Target: a density of 5.98 g/cm³, within 0.20 g/cm³, among 16 crystals that contain boron. Candidates are computed in turn with PBEsol in GPAW.

Below, the mean atomic mass of each candidate, known in advance.

| candidate | structure | mean atomic mass (u) |
|---|---|---|
| CrB4 | Immm | 19.0 |
| YRuB | P-62m | 66.9 |
| AgGeB | P6_3/mmc | 63.8 |
| ZrRuB | P-62m | 67.7 |
| AlBP2 | P-4m2 | 24.9 |
| LiCuB2C2 | P-3m1 | 19.4 |
| AlBSbAs | P3m1 | 58.6 |
| MnCoB2 | Pmn2_1 | 33.9 |
| ScAl3B2N6 | Cm | 19.3 |
| LaSnB12 | P4/mmm | 27.7 |
| CdB | P6_3/mmc | 61.6 |
| Al2InB3N6 | Cm | 23.8 |
| Mo5SiB2 | I4/mcm | 66.2 |
| AlGaBAs3 | P3m1 | 55.4 |
| FeCoB | Ima2 | 41.9 |
| TiB12C2 | R-3m | 13.4 |

Among crystals that contain boron, those whose mean atomic mass is higher have mostly shown a higher density in earlier results. The search uses this as a guide.

Starting with Mo5SiB2, the calculated density is 8.87 g/cm³.

The result is too high. Next comes MnCoB2, whose mean atomic mass is lower (33.9 u). It gives 7.16 g/cm³.

To come down, the next choice is Al2InB3N6, whose mean atomic mass of 23.8 u is lower. It gives 4.04 g/cm³.

The linear estimate from the last two results is a mean atomic mass of about 30.1 u. The closest remaining candidate is LaSnB12, at 27.7 u: 4.49 g/cm³.

Outcome: none. By the search rule and the results so far, the mean atomic mass should lie between 27.7 u and 33.9 u. No remaining candidate has a mean atomic mass in that interval. The nearest value came from MnCoB2 (7.16 g/cm³).